### Setting the Debye temperature of Mo (bcc) by variation of share of Mo replaced by W

Calculations (r2SCAN, the unnamed code) are used to find at which share of Mo replaced by W the Debye temperature of Mo (bcc) equals 414.27 K, to within 4.00 K. Only the settings 0, 25, 50, 75 and 100 % are available for calculation.

Run 1, at 25 %: 437.54 K. Above target. To learn the direction, 50 % is tried next: 415.13 K. This meets the target of 414.27 K within the tolerance. No further runs were made.